This search looks for a crystal with a minimum direct gap of 1.3 eV, within 0.1 eV, among 10 crystals of space group Pm. Each candidate is calculated separately with LDA as implemented in GPAW. The crystal structures had been relaxed beforehand with PBEsol.

For each candidate, the mean atomic mass is known in advance. The values are as follows.

| candidate | mean atomic mass (u) |
|---|---|
| TaNbO5 | 50.55 |
| AlGa2BP4 | 37.64 |
| Al7InN8 | 25.98 |
| AlGa5As6 | 68.76 |
| AlGa2BN4 | 29.16 |
| HfSi5N8 | 30.78 |
| AlGa2BAs4 | 59.62 |
| NbVO5 | 31.98 |
| Mg2ZnCdTe4 | 92.10 |
| MgZn2CdTe4 | 97.23 |

Earlier results show that for crystals of space group Pm the minimum direct gap is mostly smaller when the mean atomic mass is higher. The choice of candidates follows this trend.

The first calculation, for AlGa2BP4, gives 0.7 eV. With the value too low, the next choice is Al7InN8, whose mean atomic mass of 25.98 u is lower. The calculation gives 2.9 eV. The last two results, taken on a straight line, reach the target at a mean atomic mass of approximately 34.46 u. The candidate closest to this value is NbVO5 (31.98 u), for which the result is 1.3 eV. This meets the target within the tolerance, and the crystal sought is thus identified.